Goal: a mean nearest-neighbour distance of 3.23 Å for Pb (bcc), within 0.03 Å, by choosing the share of Pb replaced by Ag. Method: rSCAN, run in GPAW. Only the settings 0, 25, 50, 75 and 100 % are open to us.

First run: at 0 %, the result is 3.43 Å. The search starts at the edge of the range of settings. That first value is already too high. So every remaining candidate lies on one side. Next comes 25 %. The result is 3.30 Å. The last two runs define a straight line. That line hits the target at roughly 38 %. The run at 50 %, the nearest setting, gives 3.14 Å. The target, 3.23 Å, falls between the results for 25 % and 50 %. These two settings are neighbours. Neither run comes within the tolerance. 25 % is closest, with 3.30 Å. Linear interpolation puts the target at about 36 %.

The runs above are summarized in the table below. They appear in the order in which they were made.

\begin{tabular}{lr}
\hline
share replaced (\%) & mean nearest-neighbour distance (Å) \\
\hline
0 & 3.43 \\
25 & 3.30 \\
50 & 3.14 \\
\hline
\end{tabular}